The aim is to find which of 12 crystals that contain lutetium has a formation energy of -0.8376 eV/atom, within 0.1000 eV/atom. The formation energy is calculated for one candidate at a time with PBE in the unnamed code.

The volume per atom of each candidate, known from earlier calculations, is listed in the following table.

```
candidate            volume per atom (Å³)
LuTaO4 (P1)                         12.92
KLuAg8Sb4 (C2/m)                    22.85
LuSc3Au4Sn4 (P-43m)                 23.42
Lu3PbS4 (Pm-3m)                     21.43
LuScO3 (R-3c)                       13.68
CsLuAg8Sb4 (C2/m)                   24.12
Lu2Ru3Si5 (Ibam)                    16.03
LuNi2Ge2 (I4/mmm)                   15.87
LuB3O6 (C2)                         12.63
LuMn6Sn6 (P6/mmm)                   17.63
Lu3Ru2 (P6_3/m)                     22.42
La2Lu2Y2O9 (P3m1)                   14.47
```

Earlier results for crystals that contain lutetium show that a larger volume per atom mostly goes with a higher formation energy. This tendency guided the choice of candidates.

Starting with La2Lu2Y2O9, the calculated value is -3.4014 eV/atom. The value falls short of the target. The next candidate therefore has a larger volume per atom: LuSc3Au4Sn4, at 23.42 Å³, which gives -0.7725 eV/atom. This crystal is therefore the one sought.